Finding a target effective hole mass among single layers

Calculations in CP2K with LDA give the effective hole mass of one candidate at a time. The search covers 9 single layers. The target is 1.04 mₑ, within 0.02 mₑ. Structure relaxation was done separately, with PBE+D3(BJ). Below is the band gap of each candidate, taken from earlier calculations.

| candidate | band gap (eV) |
|---|---|
| ZrSn2S6 | 0.8 |
| InBi2SbTe4S2 | 0.7 |
| Zr2Se3S3 | 0.3 |
| PbI2 | 2.4 |
| CuTe2Cl | 0.8 |
| InBi2SbTe6 | 0.5 |
| In6TeSe4S | 1.4 |
| Sb2Se3 | 0.7 |
| MoSe2 | 1.6 |

For single layers, earlier results help. When the band gap is larger, the effective hole mass is mostly larger as well. The choice follows this trend.

First up: ZrSn2S6, with an effective hole mass of 0.31 mₑ.

That is too low. So a crystal with a larger band gap comes next: PbI2, whose band gap is 2.4 eV. It gives 1.04 mₑ.

That is close enough to 1.04 mₑ. The search ends after two runs.